**Crystals of space group I-4 with a given bulk modulus**

This entry searches 12 crystals of space group I-4 for a bulk modulus of 67.6 GPa within 5.0 GPa. Each candidate is calculated in turn with PET-MAD-S 1.6+D3(BJ) in UPET 0.3.1.

Earlier calculations give the mean nearest-neighbour distance of each candidate, listed below.

```
candidate    mean nearest-neighbour distance (Å)
Al5AsN4                                     1.95
ZnAlInS4                                    2.30
GaInAg2S4                                   2.37
AlCdAgHgTe4                                 2.69
GaInAg2Se4                                  2.49
Li2LuYF8                                    1.93
HfTiS4                                      2.28
Ga2CuAgSe4                                  2.44
ZnAlBS4                                     2.03
Ga4InAs5                                    2.46
Mg2SiSnN4                                   1.88
TiSnS4                                      2.29
```

Earlier results for crystals of space group I-4 show that those with a larger mean nearest-neighbour distance mostly have a lower bulk modulus. This trend guides the choice of candidates, and it applies only to crystals of space group I-4.

The search begins with Mg2SiSnN4, whose bulk modulus comes out at 153.9 GPa. This is too high, so a crystal with a larger mean nearest-neighbour distance is next: GaInAg2S4, with 2.37 Å. It gives 61.7 GPa. A straight line through the last two results puts the target at a mean nearest-neighbour distance of about 2.34 Å. ZnAlInS4 comes nearest among those left (2.30 Å) and gives 48.1 GPa. ZnAlInS4 does not follow the rule of thumb, and the mean nearest-neighbour distance evidently is not all that matters. The search goes on. The next candidate, HfTiS4, has a smaller mean nearest-neighbour distance of 2.28 Å and gives 15.8 GPa. The result for HfTiS4 moved away from the target, against the rule of thumb, so the mean nearest-neighbour distance is not all that counts. The search continues. The next candidate, ZnAlBS4, has a smaller mean nearest-neighbour distance of 2.03 Å and gives 68.5 GPa. This crystal is the one sought, and the search ends after five runs.